Uniaxial stress of NaY2ScS4 (C2/m) as a function of strain along [010] under uniaxial stress

NaY2ScS4 (C2/m): vary strain along [010] under uniaxial stress until the uniaxial stress is -2.9 GPa (tolerance 0.3 GPa). Calculated with PET-MAD-S 1.6 using UPET. Runs are available only at -3, -1.5, +1.5 and +3 %.

Run 1, at +3 %: 2.4 GPa.

Value so far is too high. Since more stretching needs more tensile stress, the next setting is +1.5 %, which gives 1.3 GPa.

A line through the last two results gives about -4.2 %. Nearest setting is -3 %, result -2.9 GPa.

The result is close enough to -2.9 GPa. Search ends.